To find the pressure at which the lattice parameter a of Se2C (Pa-3) comes to 6.775 Å (within 0.020 Å), I ran rVV10 calculations in the unnamed plane-wave code. The available runs are at 0, 0.5, 1, 1.5 and 2 GPa, and computing at any other setting was not possible.

At 0 GPa, the first calculation comes out at 7.027 Å. The value so far is too high. Since pressure usually shortens the lattice parameters, the next setting to try is 0.5 GPa, which gave 6.925 Å. Still short of the target after a step the right way, so the run goes on to 1 GPa. It gives 6.845 Å. The last two results, joined by a straight line, hit the target at roughly 1.44 GPa. So next is 1.5 GPa, giving 6.778 Å. Done: 1.5 GPa gives 6.778 Å, close enough to 6.775 Å, after four runs.